# ZnSnO2 (Pm): adjusting pressure to reach a set lattice parameter a

This search aimed to find the pressure that brings the lattice parameter a of ZnSnO2 (Pm) to 4.65 Å, within 0.02 Å. All runs used PBE in GPAW. Only the settings 0, 4, 8 and 16 GPa were available for the runs.

The first run, at 0 GPa, gave 4.91 Å.
Because pressure usually shortens the lattice parameters and the last result was too high, the next setting followed directly: 8 GPa. Its run gave 4.65 Å.
That result met the target of 4.65 Å, and no further runs were made.